Target mean nearest-neighbour distance: 2.6070 Å, within 0.0200 Å. Candidates: 16 crystals of space group Fmm2. Calculated one by one, PET-MAD-S 1.6, UPET 0.3.1. Mean atomic mass is already known for every candidate. Listed below.

| candidate | mean atomic mass (u) |
|---|---|
| Cu2HgSiSe2S2 | 72.2 |
| Li5CdAg6Sn4 | 79.3 |
| ZrHfIn3Au3 | 150.6 |
| Si3Pb | 72.9 |
| MgZnCd2Se2S2 | 67.1 |
| W10Si5Ge | 128.2 |
| Si3Sn | 50.7 |
| Au2HgSnTe2S2 | 129.1 |
| Ga2Ag2Te3Se | 102.1 |
| CdRh2Ge3 | 89.4 |
| ZrHfTa2Si2 | 114.6 |
| Pd12Sn3Sb | 109.7 |
| TiAg4Se2S2 | 77.9 |
| AlIn3Sb2P2 | 84.6 |
| Si3Ge | 39.2 |
| CuAg2AsSe4 | 83.8 |

Among crystals of space group Fmm2, earlier results link a higher mean atomic mass to a larger mean nearest-neighbour distance in most cases. The choice follows this.

First candidate: AlIn3Sb2P2. Mean nearest-neighbour distance: 2.5420 Å. This is below the target, so a crystal with a higher mean atomic mass is next: CdRh2Ge3, with 89.4 u. It gives 2.6166 Å. This is the one. We stop here.